The question was at which pressure the mean nearest-neighbour distance of NaNbH3O (P-1) would come to 1.9160 Å, with a tolerance of 0.0020 Å. Calculations with PET-MAD-S 1.6 in UPET were used to answer it. The available settings were 0, 3, 6 and 9 GPa, and no runs were made at other values.

The first run, at 0 GPa, gave 1.9395 Å. So far the value had been too high. It is established that pressure usually brings the atoms closer together, so 3 GPa was chosen for the next run, and it gave 1.9152 Å. That result was close enough to 1.9160 Å, so the search stopped after two runs.